CuAu (P4/mmm): the biaxial strain in the (001) plane for a given mean nearest-neighbour distance

This search looks for the biaxial strain in the (001) plane that gives CuAu (P4/mmm) a mean nearest-neighbour distance of 2.7092 Å ± 0.0006 Å. The runs are made with r2SCAN in the unnamed code. The available settings are limited to -1, -0.5, 0, +0.5 and +1 %.

A first calculation at −0.5 % yields 2.7109 Å. The value is too high. A single run gives no direction, so the next try is at −1 %. The result is 2.7135 Å.

A straight line through the last two runs reaches the target near −0.17 %. The nearest available setting is 0 %, which gives 2.7094 Å. The result is close enough to the target. No further runs are needed.

The runs, in the order in which they were made, are as follows.

```
strain (%)	mean nearest-neighbour distance (Å)
-0.5	2.7109
-1	2.7135
0	2.7094
```